Search among crystals that contain germanium for a crystal with a set effective hole mass

Among 8 crystals that contain germanium, a crystal with an effective hole mass of 1.0 mₑ, within 0.1 mₑ, is sought. Candidates are calculated one after the other with PBE in GPAW 26.7.0.

The band gap of each candidate, as known from earlier calculations, is listed in the following table.

| candidate | structure | band gap (eV) |
|---|---|---|
| Si2Ge3SnN8 | R-3m | 1.264 |
| HfZn2GeO6 | R3 | 2.840 |
| HfSi4Ge2SnO16 | C2 | 3.746 |
| GePb3Te2SeS | Pmm2 | 0.561 |
| Si7GeSn2 | Cm | 0.385 |
| SrCaHfGeO6 | F-43m | 4.181 |
| RbGeI3 | P2_1/m | 2.338 |
| MgZn2Ge3O6 | P3m1 | 0.468 |

Earlier results for crystals that contain germanium show that those with a larger band gap mostly have a larger effective hole mass. This trend is used to guide the choice of candidates.

A first calculation was made for HfZn2GeO6, giving 3.4 mₑ. The last result lies above the target, which points to a crystal with a smaller band gap. Si7GeSn2, at 0.385 eV, produces 0.2 mₑ. A straight line through the last two results puts the target at a band gap of about 0.999 eV. Of the remaining candidates, Si2Ge3SnN8 comes nearest (1.264 eV), and it gave 0.7 mₑ. To bring the result up, a candidate with a larger band gap is needed. The next calculation is for RbGeI3, with a band gap of 2.338 eV, and gives 1.0 mₑ. Since this crystal meets the target, it is taken as the result of the search, which required four runs.